Problem: at which biaxial strain in the (001) plane does the c-axis product of resistivity and mean free path of Al (fcc) reach 5.027 ×10⁻¹⁶ Ω m², within 0.020 ×10⁻¹⁶ Ω m²? We answer this with PBE calculations in Elk 10.4.9. All geometries come from an earlier relaxation with PBEsol. Calculations are available only at the following settings: -1.5, -0.75, +0.75 and +1.5 %.

We begin at +0.75 % and obtain 5.071 ×10⁻¹⁶ Ω m². The value is too high, but one result does not show the direction. A second run at -1.5 % gives 4.941 ×10⁻¹⁶ Ω m². The target lies between the results at -1.5 % and +0.75 %, so we try -0.75 %, which lies between them. It gives 4.959 ×10⁻¹⁶ Ω m². Here the search ends without success. The results for -0.75 % and +0.75 %, two neighbouring settings, bracket the target of 5.027 ×10⁻¹⁶ Ω m², and neither is close enough. We report +0.75 % as the closest, with 5.071 ×10⁻¹⁶ Ω m². A straight line between the two would reach the target at about +0.16 %.